Candidates among crystals that contain vanadium for a specified formation energy

Which of 15 crystals that contain vanadium has a formation energy of -2.615 eV/atom, within 0.100 eV/atom? I calculate the formation energy one candidate at a time with r2SCAN in VASP.

For each candidate, the mean nearest-neighbour distance is already known from earlier calculations:

```
candidate          mean nearest-neighbour distance (Å)
VRu (Imma)                                       2.541
ZrTi2VSi8 (Amm2)                                 2.493
TiVW2C2 (Pm)                                     2.078
CaV2O6 (C2/m)                                    1.781
Ti6V3WSi6 (P312)                                 2.525
NbVC2 (P4/mmm)                                   2.174
V3Bi2 (R-3m)                                     2.684
V2NiPt5Si8 (Pm)                                  2.405
VWSi2Ge2 (P4mm)                                  2.585
Hf2TaVO8 (Cmm2)                                  2.009
TiVGe2 (Immm)                                    2.559
V2WC3 (P-62c)                                    2.137
VO2 (P4_2/mnm)                                   1.903
Nb2VCN2 (I4mm)                                   2.114
VCo3 (Cu3Au type)                                2.459
```

For crystals that contain vanadium, earlier results show mean nearest-neighbour distance and formation energy mostly rising together: a larger mean nearest-neighbour distance usually means a higher formation energy. I pick candidates accordingly.

I start with ZrTi2VSi8, which gives -0.471 eV/atom. Too high. I pick VO2, with a smaller mean nearest-neighbour distance of 1.903 Å, and get -2.667 eV/atom. That puts it within the tolerance of the target, so this is the crystal sought, found after two runs.